Finding the pressure that gives ZrHf3Si4 (Pmm2) its wanted lattice parameter c

For ZrHf3Si4 (Pmm2), we search for the pressure that yields a lattice parameter c of 4.708 Å within 0.020 Å, running PBE calculations in VASP. Runs are available at 0, 3, 6, 9 and 12 GPa and at no other settings.

The first run, at 0 GPa, gives 4.856 Å. The current result is too high, and pressure usually shortens the lattice parameters. The next run therefore uses 6 GPa and yields 4.617 Å. A linear estimate places the target at about 3.7 GPa. Taking the nearest available setting, 3 GPa, we obtain 4.696 Å. This meets the target of 4.708 Å within the tolerance, so no further runs are needed.